It was to be found which of 13 crystals that contain antimony reaches a Debye temperature of 365.9 K, within 10.0 K. For this, the candidates were calculated one at a time with PET-OMat-S, using UPET 0.3.1. The table below gives the volume per atom for each candidate, as obtained in earlier calculations.

```
candidate           volume per atom (Å³)
AlIn5Sb3As3 (P3m1)                  31.9
KSbN2O8 (R-3)                       12.3
AlGaInSb3 (Pmm2)                    32.2
Al2Ga2SbAsP2 (P-4)                  23.6
Ni3Cu3Sb2 (Pmm2)                    13.7
AlIn7Sb2P6 (Pm)                     28.0
B8Bi3SbAs4 (I-4m2)                  17.0
K3Zn2HgSb3 (R32)                    34.1
AlGa5Sb3As2P (Pm)                   26.3
Ga3SbAsP (Imm2)                     24.8
In4BSb5 (R3m)                       32.8
Cs3KAg2Sb2 (Pm)                     42.0
B6Sb5P (P3m1)                       17.2
```

Earlier results for crystals that contain antimony show that those with a larger volume per atom mostly have a lower Debye temperature, and this was used to guide the choice of candidates.

The first calculation was done for B8Bi3SbAs4 and gave a Debye temperature of 435.2 K. The result exceeded the target, and Ga3SbAsP, whose volume per atom was 24.8 Å³, was chosen for its larger volume per atom. It gave 303.9 K. A straight line through the last two results puts the target at a volume per atom of about 21.1 Å³. Of the candidates left, Al2Ga2SbAsP2 comes nearest (23.6 Å³), and it gave 364.3 K. The target of 365.9 K is met within the tolerance, so this crystal is the one that was sought.